This section determines the strain along [0001] under uniaxial stress at which TiS (WC type) attains a minimum optical phonon frequency of 350.3 cm⁻¹, within 2.0 cm⁻¹, using PBEsol calculations carried out in VASP. Calculations are available at -2, -1, 0, +1 and +2 % and at no other settings.

Starting at 0 % gives a value of 345.7 cm⁻¹. Too low as it stands, the result leaves open which direction to take, so a second calculation follows at -2 %. It yields 362.6 cm⁻¹. Fitting a straight line to the last two runs gives an estimate of about -0.5 % for the target. With -1 % as the nearest available setting, the result is 354.8 cm⁻¹. For the target of 350.3 cm⁻¹, the search ends without a match. The adjacent settings -1 % and 0 % fall on either side of it, neither within the tolerance. Closest is -1 %, at 354.8 cm⁻¹, and a straight line between the two results meets the target near -0.5 %.